### A search for a target transverse strain of Pd3Pb2S2 (R-3m) by adjusting the strain along [11-20] under uniaxial stress

The aim is to find the strain along [11-20] under uniaxial stress at which the transverse strain of Pd3Pb2S2 (R-3m) reaches 0.49 %, within 0.07 %. Calculations with PET-MAD-S 1.6 in UPET are used to answer this. The choice is limited to -2, -1, +1 and +2 %, because runs were possible only at these settings.

The first run, at +2 %, gives -0.65 %.

Up to this point the value was too low. It is known that a crystal that is stretched in one direction usually shrinks across it, so the search moved to +1 % and obtained -0.34 %.

The last two runs give a linear estimate of about -1.7 %. The nearest setting to this is -2 %, where the result is 0.67 %.

From a straight line through the last two runs, the target should be reached near -1.5 %. The run at -1 %, the nearest available setting, gives 0.32 %.

The target of 0.49 % lies between the results for -2 % and -1 %, which are neighbours among the available settings. Neither result is within the tolerance, so the search found no matching setting. The nearest is -1 % at 0.32 %, and linear interpolation puts the target at about -1.5 %.